Matching a target electron affinity within single layers that contain sulfur

Which of these 13 single layers that contain sulfur reaches an electron affinity of 4.9 eV (within 0.1 eV)? We check one candidate after another with optB88-vdW calculations in CP2K. These calculations start from structures that had already been relaxed with PBE+D3(BJ).

We start from the band gap of the candidates, which earlier calculations have already provided.

```
candidate   band gap (eV)
W2MoS6                1.9
Hf2Se3S               0.7
TiWMoS6               0.3
HfTiS4                0.4
TiSn2S6               0.6
InS                   1.8
ZrHf2S6               1.2
BiSbS3                0.9
ZrHfS4                1.2
PtS2                  1.8
PtSn2Se2S4            1.5
BiSbTe2S              0.9
Hf3SeS5               1.1
```

For single layers that contain sulfur, earlier results suggest that the band gap and the electron affinity tend to move in opposite directions: a larger band gap mostly means a smaller electron affinity. That guides which candidate to try. Starting with TiSn2S6, we get 6.1 eV. To bring the value down, we choose a crystal with a larger band gap, namely PtSn2Se2S4 (1.5 eV). The result is 5.0 eV. So this crystal matches within the tolerance, and the search stops here.